Searching crystals that contain niobium for one with a wanted minimum optical phonon frequency

You wanted to know which of the 12 crystals that contain niobium has a minimum optical phonon frequency of 92.3 cm⁻¹, within 3.0 cm⁻¹. Since the minimum optical phonon frequency has to be calculated for one candidate at a time, I ran them one after another with PBE in the unnamed plane-wave code. Earlier calculations give the bulk modulus for every candidate, and I have collected these in the following table.

| candidate | structure | bulk modulus (GPa) |
|---|---|---|
| KLaNb2O6 | P4/mmm | 177.7 |
| Sr2NbBiO6 | Amm2 | 39.1 |
| Ba2ZrNbO6 | Fm-3m | 158.8 |
| TaNb3N4 | Pmm2 | 318.6 |
| NbMoN2 | P3m1 | 327.4 |
| NbVN2 | Pmm2 | 312.2 |
| ZrHfNbN3 | P3m1 | 269.7 |
| Nb2W3 | Fmmm | 246.4 |
| NbNiMo2 | Heusler | 209.3 |
| Ti6NbN7 | R-3m | 281.1 |
| NbMo3C2N2 | P3m1 | 329.6 |
| Zr2NbMoC4 | C2/m | 268.9 |

Since earlier results for crystals that contain niobium show that a higher bulk modulus mostly comes with a higher minimum optical phonon frequency, I let this guide the choice.

1. To begin with I took NbMoN2, which gave 129.0 cm⁻¹.
2. This was too high, which called for a lower bulk modulus. I chose Zr2NbMoC4 at 268.9 GPa, and the result was 123.6 cm⁻¹.
3. That is too high, so next I took a crystal with a lower bulk modulus: NbNiMo2, whose bulk modulus is 209.3 GPa. It gave 100.3 cm⁻¹.
4. A straight line through the last two results puts the target at a bulk modulus of about 188.8 GPa. Of the crystals left, KLaNb2O6 comes nearest, at 177.7 GPa, and it gave 43.2 cm⁻¹.

We have now finished four runs without finding a suitable crystal. Taken together, the search rule and the results suggest a bulk modulus somewhere between 177.7 GPa and 209.3 GPa, with 92.3 cm⁻¹ as the value we were after, but there is no candidate left to try in that range. For reference, the closest value came from NbNiMo2, which gave 100.3 cm⁻¹.